# Volume per atom of TiMo2 (Fmmm) as a function of strain along [010] under uniaxial stress

We asked at which strain along [010] under uniaxial stress the volume per atom of TiMo2 (Fmmm) reaches 16.06 Å³, to within 0.02 Å³, and answered this with EAM calculations in LAMMPS 22 Jul 2025. Only the settings -2, -1, 0, +1 and +2 % are accessible in these calculations.

Starting at 0 %, we obtain 16.19 Å³. Our value is too high. We know that stretching a crystal usually gives it more volume, so the next setting to try is -1 %, and it yields 16.12 Å³. A straight line through the last two runs reaches the target at about -1.9 %. The nearest available setting is -2 %, which gives 16.05 Å³. The result falls within the tolerance, which completes the search after three runs.